### Finding the biaxial strain in the (001) plane that gives Si4GeSn5 (Imm2) a wanted density

The question is which biaxial strain in the (001) plane gives Si4GeSn5 (Imm2) a density of 5.006 g/cm³, to within 0.010 g/cm³, and it is answered by LDA calculations in VASP. Calculations are available only at -3, -2, -1 and 0 %, so the answer has to be chosen from among these settings.

The search opens with a run at 0 %, which gives 4.871 g/cm³. As the value we have is too low, we use the fact that stretching a crystal usually lowers its density to decide where to go next. This points to -1 %, for which the calculation gives 4.926 g/cm³.

On a straight line through the last two points, the target lies at about -2.5 %. The closest setting we can use is -2 %, and there the result is 4.984 g/cm³. The direction was right, but the step was too small. Going on to -3 % yields 5.043 g/cm³. The target of 5.006 g/cm³ lies between the results for -3 % and -2 %, which are neighbouring settings, yet neither result is within the tolerance. The closer of the two is -2 %, with 4.984 g/cm³, and a straight line between the two results reaches the target at about -2.4 %.